Finding a target maximum atomic spin moment among crystals of four elements

Among 9 crystals of four elements, the search looks for one with a maximum atomic spin moment of 2.952 μB (within 0.100 μB). Each candidate is calculated separately with r2SCAN+rVV10 in VASP. The geometries were not relaxed with the method used for the values here, but with LDA.

For each candidate, the density of states near the Fermi level is already known from previous calculations. These values are listed below.

```
candidate           DOS within 0.2 eV of the Fermi level (states/eV per atom)
TiMnPb2O6 (P4/mmm)                                                       0.09
Fe3CoNiPd (Amm2)                                                         0.74
CaVPbO4 (I4mm)                                                           0.23
Hf2NbCr2N5 (R3m)                                                         0.29
SrCaVO4 (I4mm)                                                           0.27
MnFeCo3Pd3 (Pmmm)                                                        0.63
MnFeCo3Pt3 (Pmmm)                                                        0.73
BaCaVO4 (I4mm)                                                           0.33
MnFeCo3Ni3 (Pmmm)                                                        0.70
```

The choice of candidates is guided by earlier results for crystals of four elements. In these, a higher density of states near the Fermi level has mostly come with a larger maximum atomic spin moment. The search begins with BaCaVO4, which gives 0.956 μB. That is below the target. The next candidate therefore has a higher density of states near the Fermi level: Fe3CoNiPd, at 0.74 states/eV per atom, which gives 2.967 μB. This crystal meets the target of 2.952 μB, which ends the search.